The question here is which of 10 crystals that contain molybdenum has a mean nearest-neighbour distance of 2.531 Å, within 0.030 Å. The mean nearest-neighbour distance was calculated with LDA in the unnamed code, for one candidate at a time.

The following table gives the known mean atomic mass of each candidate.

| candidate | structure | mean atomic mass (u) |
|---|---|---|
| InMo3S3 | P6_3/m | 71 |
| VNi4Mo | Pmmn | 64 |
| AlOs2Mo | Heusler | 126 |
| V3MoO8 | Cm | 31 |
| Re3MoTe4S4 | R3m | 108 |
| WMo2 | P-3m1 | 125 |
| Zr4W3MoSi8 | Pm | 77 |
| ReMoO6 | P42_12 | 47 |
| CrMoO6 | P42_12 | 30 |
| Hf4W3MoSi8 | Pm | 99 |

For crystals that contain molybdenum, earlier results indicate that the mean nearest-neighbour distance is mostly larger where the mean atomic mass is higher. The choice of candidates follows this trend. The first candidate is VNi4Mo, whose mean nearest-neighbour distance comes out as 2.474 Å. The result falls short of the target, which points to a crystal with a higher mean atomic mass. For InMo3S3, with 71 u, the value is 2.531 Å. The search is complete: this is the crystal being looked for.